Screening crystals of space group Fm-3m that contain fluorine for a target mean nearest-neighbour distance

Which of 12 crystals of space group Fm-3m that contain fluorine has a mean nearest-neighbour distance of 2.15 Å, within 0.01 Å? We calculate the mean nearest-neighbour distance one candidate at a time with PBEsol in VASP.

The mean atomic mass is already known for each candidate and is listed below.

| candidate | mean atomic mass (u) |
|---|---|
| Rb2HgWF6 | 67 |
| K2LiMnF6 | 25 |
| Rb2LiMnF6 | 35 |
| ScInAu2F6 | 67 |
| Rb2KAsF6 | 40 |
| Cs2InCoF6 | 55 |
| Na2LiMnF6 | 22 |
| Rb3CeF6 | 51 |
| KSbF6 | 34 |
| Na2LiTlF6 | 37 |
| K2AgWF6 | 48 |
| Cs2SiF6 | 45 |

We are guided by a trend from earlier results for crystals of space group Fm-3m that contain fluorine: a higher mean atomic mass mostly comes with a larger mean nearest-neighbour distance.

Our first calculation, for KSbF6, yields 2.00 Å. The value is too low, and K2AgWF6, having a higher mean atomic mass of 48 u, is therefore examined. It gives 2.28 Å. Drawing a straight line through the latest two results gives a mean atomic mass of about 42 u. We calculate Rb2KAsF6 (40 u) and obtain 2.33 Å. The result for Rb2KAsF6 breaks the rule of thumb, a reminder that the mean atomic mass is not the only factor. The search continues. To bring the value down, the search moves to a lower mean atomic mass and takes Rb2LiMnF6 (35 u), which gives 2.15 Å. With this result the crystal meets the target of 2.15 Å, and we stop after four runs.